## Search over biaxial strain in the (001) plane for a target density in ScRu (CsCl type)

At which biaxial strain in the (001) plane does the density of ScRu (CsCl type) come to 7.24 g/cm³, within 0.01 g/cm³? We answer this with calculations using PBE in VASP. Runs are possible only at -1.5, -0.75, 0, +0.75 and +1.5 %, and the search therefore stays within this set.

We start at 0 % and obtain 7.31 g/cm³. The current value is too high. Since stretching a crystal usually lowers its density, the search moves to +0.75 %, which gives 7.24 g/cm³. This lies within the tolerance, and the search ends after two runs.